Problem: at which biaxial strain in the (001) plane does the volume per atom of Ba2TiSnO6 (P4mm) reach 14.24 Å³, within 0.03 Å³? Calculations with PBE in VASP 6.6.1 answer this. Only the following settings are available: -2, -1, 0, +1 and +2 %.

At -2 %, the first run gives 13.81 Å³.
Here the value is too low. It is known that stretching a crystal usually gives it more volume, so -1 % is chosen next. The run gives 13.95 Å³.
Next comes +1 %, the available setting nearest to +1.1 %, where a straight line through the last two runs reaches the target. It gives 14.25 Å³.
That result is close enough to the target of 14.24 Å³, and the search stops after three runs.